The target is a uniaxial stress of −2.76 GPa for NbWMo2S8 (Cm), within 0.50 GPa, and the setting to be found is the strain along [010] under uniaxial stress. All runs use PBE+D3(BJ) in GPAW 26.7.0. Calculations can be run only at the following settings: -2.4, -1.2, +1.2 and +2.4 %.

The search begins at +2.4 %. The result is 4.54 GPa. So far the result is too high. It is known that more stretching needs more tensile stress, and this points to +1.2 % as the next setting. That run gives 2.37 GPa. A straight line through the last two runs reaches the target at about −1.6 %. The nearest available setting is −1.2 %, which gives −2.58 GPa. That result is close enough to −2.76 GPa, and the search stops.